I search for the biaxial strain in the (0001) plane that brings the in-plane stress of InGaZnO4 (R3m) to -3.39 GPa ± 0.70 GPa, calculating with PBEsol in Quantum ESPRESSO. I can run calculations only at the following settings: -2.4, -1.2, +1.2 and +2.4 %.

Starting at +1.2 %, I get 3.07 GPa.
My current result is too high, and more stretching needs more tensile stress. I therefore chose -1.2 % and obtained -3.52 GPa.
It matches the target of -3.39 GPa within the tolerance. Search complete.
By interpolation, the setting for exactly -3.39 GPa is about -1.15 %.